**Finding the thickness of a film with (110) faces at which TaNi2 (I4/mmm) reaches a target work function**

The aim of this part is to find the thickness of a film with (110) faces at which the work function of TaNi2 (I4/mmm) reaches 4.391 eV, to within 0.008 eV, using PBEsol calculations in SIESTA. The crystal structures used here had already been relaxed with PBE before these calculations were carried out. Only the settings 4.5, 6.7, 9 and 11.2 Å were available for the runs.

I started with a run at 4.5 Å, which gives 4.255 eV.

A value below the target was obtained in the first run, which used a setting at one end of the range. The search is therefore continued on the one remaining side, with 9 Å. The result is 4.395 eV.

This value is sufficiently close to the target, and so no further runs were needed.